Finding a target minimum direct gap within crystals of space group P-42m

The search covers 10 crystals of space group P-42m. Goal: a minimum direct gap of 1.27 eV, within 0.07 eV. Each candidate is run separately with PBE in SIESTA 5.4.2. Known from earlier calculations, the mean nearest-neighbour distance values of the candidates are as follows.

```
candidate  mean nearest-neighbour distance (Å)
ScGaB2N4                                1.7481
MgZn2CdO4                               2.0380
CaMgZn2O4                               2.0449
Al2GaInN4                               1.9657
YAl2GaN4                                1.9906
ScGaIn2N4                               2.0721
MgZn2SnO4                               2.0702
Y2ScGaN4                                2.1240
ScAl2GaN4                               1.9561
MgZn2GeO4                               2.0418
```

In earlier results on crystals of space group P-42m, mean nearest-neighbour distances and minimum direct gaps mostly move in opposite directions: a larger mean nearest-neighbour distance, a smaller minimum direct gap. That guides the choice.

A first run on ScGaB2N4 returns a minimum direct gap of 2.61 eV. Too high. A crystal with a larger mean nearest-neighbour distance comes next: ScAl2GaN4, at 1.9561 Å. It gives 3.25 eV. The rule of thumb fails for ScAl2GaN4, whose result drifted from the target. More than mean nearest-neighbour distance is at work. To bring the value down, the next candidate has a larger mean nearest-neighbour distance: Y2ScGaN4 (2.1240 Å). It returns 0.54 eV. A straight line through the last two results puts the target at a mean nearest-neighbour distance of about 2.0788 Å. Closest among those left is ScGaIn2N4 (2.0721 Å), which gives 1.31 eV. That matches 1.27 eV within the tolerance, so this is the crystal.